I am looking for the biaxial strain in the (0001) plane at which the band gap of WMoS4 (P-6m2) comes to 1.35 eV (within 0.01 eV), using G0W0@PBE in VASP. Before these calculations, the structures had been relaxed with PBE+D3(BJ). I have set up calculations at -2, -1, 0, +1 and +2 % only. Settings between these values are not possible.

My first calculation was at 0 %. The result is 1.30 eV. The result lies below the target. To find out which way to go, I added a run at +1 %, with a result of 1.28 eV. Fitting a line to the last two runs puts the target at about -2.5 %, so I went to -2 % as the nearest setting. It gives 1.34 eV. This is within the tolerance, so I stopped the search after three runs.

For reference, here are the runs from this report in the order in which I carried them out.

```
strain (%)  band gap (eV)
0                    1.30
1                    1.28
-2                   1.34
```